This section asks one question. What strain along [100] under uniaxial stress gives SiGe3Sn2N8 (Pm) a volume per atom of 13.44 Å³, within 0.01 Å³? Runs with PBEsol in VASP 6.6.1 settle it. The calculations can be done at 0, +1, +2 and +3 % only.

A first run at 0 % gives 13.34 Å³. The current result is too low. Because stretching a crystal usually gives it more volume, the search turned to +1 %, which gave 13.39 Å³. The last two runs suggest, on a straight line, about +2.0 %. So the next run is at +2 %, the nearest setting. It gives 13.44 Å³. This meets the target of 13.44 Å³ within the tolerance. The search ends after three runs.